To locate the pressure that brings the lattice parameter a of Ge (P6_3/mmc) to 3.96 Å (tolerance 0.01 Å), we carried out a series of PBE calculations with GPAW. Calculations are available only at the following settings: 0, 1.5, 3 and 6 GPa.

An initial calculation at 0 GPa yields 4.07 Å. Because pressure usually shortens the lattice parameters, a value that is too high indicates on which side the target lies. The next run was therefore made at 1.5 GPa and yielded 4.04 Å. A straight line through the last two runs reaches the target at about 5.5 GPa. The nearest available setting, 6 GPa, gives 3.96 Å. With the target of 3.96 Å reproduced within the tolerance, the search is complete.